Calculations with PET-OMat-S+D3(BJ) in UPET, carried out for one candidate at a time, are used to find which of 9 crystals of space group P4/mmm has a maximum zone-centre phonon frequency without LO shift of 530.79 cm⁻¹ within 20.00 cm⁻¹.

Each candidate's bulk modulus has been determined in earlier calculations. The values are as follows.

| candidate | bulk modulus (GPa) |
|---|---|
| CsNaPb2Br6 | 19.16 |
| K2CuCl4 | 14.89 |
| Rb2ICl | 15.81 |
| YSc2AlN4 | 187.43 |
| ScInN2 | 185.20 |
| CsRbSn2I6 | 17.59 |
| Sc2AlGaN4 | 209.37 |
| K2NiCl4 | 15.86 |
| YSc5N6 | 192.29 |

In earlier work on crystals of space group P4/mmm, crystals with a higher bulk modulus were mostly found to have a higher maximum zone-centre phonon frequency without LO shift. The search uses this tendency to select candidates.

The search begins with CsRbSn2I6, whose maximum zone-centre phonon frequency without LO shift comes out as 118.06 cm⁻¹. This is too low, so a crystal with a higher bulk modulus is taken next: ScInN2, whose bulk modulus is 185.20 GPa. It gives 519.94 cm⁻¹. This crystal thus meets the target of 530.79 cm⁻¹ within the tolerance and ends the search after two runs.